## On the biaxial strain in the (001) plane at which SiC7 (P-43m) attains a prescribed band gap

To find the biaxial strain in the (001) plane that brings the band gap of SiC7 (P-43m) to 2.520 eV within 0.040 eV, a series of PBE calculations was run in GPAW. Calculations are, however, available only at 0, +0.8, +1.6 and +2.4 %, so the answer must be drawn from these settings alone.

At +0.8 %, the calculation yields 2.443 eV.
As the value is below the target and the direction is not yet known, a second point is taken at 0 %, giving 2.647 eV.
Although the target of 2.520 eV is bracketed by the results for 0 % and +0.8 %, two neighbouring settings, it is not matched within the tolerance by either. The best available is +0.8 %, at 2.443 eV. A linear estimate places the target at about +0.50 %.